Calculations with LDA in Elk 10.4.9 were run to find the pressure that brings the minimum direct gap of AlAs (zinc blende) to 2.043 eV, within 0.040 eV. With PBEsol, the crystal structures had been relaxed prior to the calculations reported here. At present, runs can be set up at 0, 2, 4 and 6 GPa only.

The search begins at 0 GPa, which gives 1.767 eV. A value that is too low, from a first run at an extreme setting, leaves settings on one side only. Next in line was 2 GPa, which gave 1.973 eV. The last step went the right way but not far enough, so the next run is at 6 GPa, further on. It gives 2.335 eV. The target lies between the results at 2 GPa and 6 GPa, so the next run is at 4 GPa, between them. It gives 2.161 eV. Here no available setting meets the tolerance. The target of 2.043 eV falls between the results for the adjacent settings 2 GPa and 4 GPa. The closest result is 1.973 eV, from 2 GPa. On a straight line between the two, the target would lie at about 2.7 GPa.